**Locating, among crystals of three elements, a crystal of given formation energy**

Which of 9 crystals of three elements reaches a formation energy of 1.3851 eV/atom, within 0.0600 eV/atom? To answer this, I computed the formation energy of one candidate at a time with AM05 in SIESTA. The table below gives the known mean atomic mass of every candidate.

| candidate | structure | mean atomic mass (u) |
|---|---|---|
| SrCu2S2 | I4/mmm | 56 |
| Li3ZnAg4 | Im-3m | 65 |
| AlCuO2 | R-3m | 31 |
| Sc3Au2Pt | P-3m1 | 121 |
| GeSnO4 | P-42_1m | 43 |
| CuAgS | Pnma | 68 |
| AlGa2N3 | R3 | 35 |
| In2Au2C3 | R3m | 94 |
| Ge3SeS2 | P-3m1 | 60 |

The choice of candidates was guided by earlier results for crystals of three elements, in which a higher mean atomic mass was mostly accompanied by a higher formation energy.

I began with SrCu2S2 and found a formation energy of −0.9551 eV/atom.

The result lies below the target, which calls for a higher mean atomic mass. I took In2Au2C3, at 94 u, and its calculation gave 1.4255 eV/atom.

This matches the target of 1.3851 eV/atom within the tolerance, so the search ended here after two runs.